Among 12 crystals that contain cadmium, a crystal with a mean nearest-neighbour distance of 2.370 Å, within 0.020 Å, was sought by calculating the mean nearest-neighbour distance of one candidate after another with r2SCAN in VASP 6.6.1. The mean atomic mass of each candidate is already known and is listed in the following table.

| candidate | structure | mean atomic mass (u) |
|---|---|---|
| Mg3Zn2Cd5Se4S6 | P1 | 64 |
| BeCd4Te3Se2 | Cm | 100 |
| Cd3SeS2 | C2/m | 80 |
| MgCdAg2 | Heusler | 88 |
| Cd2Sn2TeS3 | Pmmm | 86 |
| Cd4TeSe2S | Pmm2 | 96 |
| MgZn2CdS4 | Cm | 49 |
| MgCd2Se2S | P3m1 | 73 |
| ZnCd3S4 | P3m1 | 66 |
| CaCd3O4 | Pm-3m | 55 |
| CdAl2O4 | spinel | 33 |
| CdHgS2 | Pmn2_1 | 94 |

Among crystals that contain cadmium, a higher mean atomic mass has in earlier results mostly gone with a larger mean nearest-neighbour distance, which served as a guide in choosing the next candidate. A calculation for ZnCd3S4, the first candidate, yields 2.465 Å. The result lies above the target, and the search moves to a lower mean atomic mass. For CaCd3O4 (55 u) the calculation yields 2.370 Å. This crystal is therefore the one that was sought, and the search ended there.